### Finding the biaxial strain in the (0001) plane that gives Li16Ta2N8O (R-3) a wanted mean nearest-neighbour distance

The task in this entry is to find the biaxial strain in the (0001) plane at which the mean nearest-neighbour distance of Li16Ta2N8O (R-3) comes to 2.014 Å, with a tolerance of 0.001 Å. I use MACE-MPA-0 in MACE. The available settings are limited to -1.5, -0.75, 0, +0.75 and +1.5 %. No other settings can be run.

The first run, at 0 %, gives 2.027 Å.

Because stretching a crystal usually moves its atoms apart, a value that is too high tells me which side to search. I choose -1.5 % and obtain 2.014 Å.

With this value inside the tolerance, the search is complete after two runs.